This page records a search among 14 crystals of space group R-3 for a maximum zone-centre phonon frequency without LO shift of 663 cm⁻¹ (tolerance 20 cm⁻¹). Each candidate was calculated individually with PBEsol as implemented in GPAW 26.7.0.

For each candidate, the bulk modulus has already been calculated. These values are collected below.

| candidate | bulk modulus (GPa) |
|---|---|
| Al6Ru | 122.22 |
| LiNbS3 | 42.44 |
| CaMgSi2O6 | 131.73 |
| CaMgGe2O6 | 113.98 |
| ZrCu2WO6 | 217.18 |
| HfZnO3 | 171.30 |
| Y2ScAlO6 | 155.16 |
| Al6Ag | 88.38 |
| MgTiS3 | 79.14 |
| Si | 85.99 |
| C | 389.29 |
| Ge | 65.01 |
| LaMg2TaO6 | 158.95 |
| SiSn3O8 | 236.59 |

The selection is guided by earlier results for crystals of space group R-3: in these, a higher bulk modulus mostly goes with a higher maximum zone-centre phonon frequency without LO shift.

A first calculation on Ge yields 270 cm⁻¹. To raise the result, a candidate with a higher bulk modulus is needed. ZrCu2WO6, at 217.18 GPa, gives 790 cm⁻¹. The last two results define a straight line. It reaches the target at a bulk modulus of about 180.02 GPa. Among those left, HfZnO3 is closest, at 171.30 GPa, and gives 660 cm⁻¹. This is the crystal that was looked for, and the search concludes after three runs.